This search looks for the strain along [001] under uniaxial stress at which the maximum atomic spin moment of MnAl4Au (I422) hits 2.082 μB to within 0.008 μB, using PBE as implemented in VASP 6.6.1. The setup allows runs at -0.75, 0, +0.75 and +1.5 % and at nothing in between.

At +0.75 % the result is 2.167 μB.

That is too high, and a single run does not tell us which way to go, so we make a second run at +1.5 %. It gives 2.084 μB. That is close enough to 2.082 μB to count, so the search ends after two runs.